**Finding the biaxial strain in the plane normal to [001] that gives ZnS (wurtzite) a target shortest interatomic distance**

The target is a shortest interatomic distance of 2.30 Å (within 0.01 Å) for ZnS (wurtzite). Calculations with PBE in the unnamed plane-wave code locate the required biaxial strain in the plane normal to [001]. The accessible settings are limited to -4.65, -2.77, 0 and +1.14 %.

Initially, at 0 %, the value is 2.36 Å. Because stretching a crystal usually moves its atoms apart, a result that is too high points to -2.77 % as the next setting. This run gives 2.32 Å. Linear estimation from the last two points suggests about -4.2 %, so -4.65 % is run next, yielding 2.30 Å. Agreement with the target of 2.30 Å is within the tolerance, which concludes the search after three runs.